# Finding the pressure that gives GeSnC14 (P-4m2) a target lattice parameter a

We search for the pressure that brings the lattice parameter a of GeSnC14 (P-4m2) to 5.5249 Å within 0.0050 Å, using PBE in VASP 6.6.1. Runs are available at 0, 4, 8 and 16 GPa and at no other setting.

We start at 4 GPa and obtain 5.5515 Å.

The value so far is too high. Since pressure usually shortens the lattice parameters, the search moves to 8 GPa, which gives 5.5279 Å. That meets the target of 5.5249 Å within the tolerance, and the search stops after two runs.